The target is a density of 17.54 g/cm³ for RhIr (Pmmm), with a tolerance of 0.01 g/cm³. The setting varied is the strain along [001] under uniaxial stress. Each run uses PET-MAD-S 1.6 in UPET 0.3.1. Calculations are available only at -1.5, -1, -0.5 and 0 %.

A first calculation at 0 % yields 17.49 g/cm³. A result that is too low calls for a change of setting. The change is chosen because stretching a crystal usually lowers its density. -1 % is taken next. It yields 17.59 g/cm³.

By a straight line through the last two results, the target lies at about -0.50 %. Of the available settings, -0.5 % is nearest. It yields 17.54 g/cm³. The target of 17.54 g/cm³ is reached within the tolerance. The search ends after three runs.